## Biaxial strain in the (110) plane as a means to set the median optical transition energy of GaCuSe2 (I-42d)

The question is at which biaxial strain in the (110) plane the median optical transition energy of GaCuSe2 (I-42d) reaches 3.26 eV, within 0.02 eV. Calculations with PBEsol in GPAW 26.7.0 answer it. The calculations cover only the settings -1.6, -0.8, 0 and +0.8 %.

The search starts at 0 %. This gives 2.99 eV. The value is too low. The direction is not yet known. A second run at -0.8 % gives 3.14 eV. A linear estimate from the last two runs puts the target near -1.44 %. The closest available setting is -1.6 %, which gives 3.26 eV. This is within the tolerance. The search ends here.